# Target surface energy in films with (110) faces: candidate search

The question is which of 14 films with (110) faces reaches a surface energy of 0.35 J/m² within 0.08 J/m². Calculations with PBE in the unnamed plane-wave code address one candidate at a time. The mean nearest-neighbour distance of each candidate is known from earlier calculations:

| candidate | crystal structure | film | mean nearest-neighbour distance (Å) |
|---|---|---|---|
| InP(110) | zinc blende | 6.3 Å | 2.5595 |
| ScTaCo2(110) | P4/mmm | 6.5 Å | 2.5520 |
| Sc2Ta2GaAs(110) | F222 | 11.4 Å | 2.7290 |
| ZnPb(110) | CsCl type | 10.4 Å | 3.0971 |
| HfVO4(110) | I4_1md | 7.1 Å | 1.8841 |
| Nb4V2C3(110) | C2/m | 6.0 Å | 2.0606 |
| HfTi3(110) | P4/mmm | 8.5 Å | 2.7614 |
| NbP(110) | I4_1md | 7.1 Å | 2.4668 |
| ZnCdSb4(110) | F222 | 4.6 Å | 2.7754 |
| GaSb(110) | zinc blende | 6.6 Å | 2.6842 |
| WSiGe(110) | I4mm | 7.0 Å | 2.5549 |
| ZrTiSi4(110) | F222 | 4.3 Å | 2.4773 |
| LiNi2Sn(110) | Heusler | 6.4 Å | 2.4842 |
| InAs(110) | zinc blende | 17.5 Å | 2.6648 |

Earlier results for films with (110) faces show that those with a larger mean nearest-neighbour distance mostly have a lower surface energy. This guides the choice of candidates.

The search begins with Nb4V2C3(110), which gives 3.02 J/m².

A candidate with a larger mean nearest-neighbour distance should bring the value down. The next one is ZnPb(110), whose mean nearest-neighbour distance is 3.0971 Å, and it gives 0.30 J/m².

With a target of 0.35 J/m², this crystal meets the criterion, and no further crystals are needed.